# Controlling the volume per atom of AlInCu2O4 (Imm2) through the biaxial strain in the (100) plane

To determine the biaxial strain in the (100) plane at which AlInCu2O4 (Imm2) attains a volume per atom of 11.64 Å³, within 0.02 Å³, a series of PBEsol calculations was carried out in VASP. Only the settings -3, -2, -1 and 0 % can be examined, as the runs are restricted to these values.

The value obtained at −2 %, the starting point, is 11.53 Å³. Because stretching a crystal usually gives it more volume, a result that is too low points to the side of the range where −1 % lies, and the run at that setting gave 11.65 Å³. This lies within the tolerance, and the search ended there.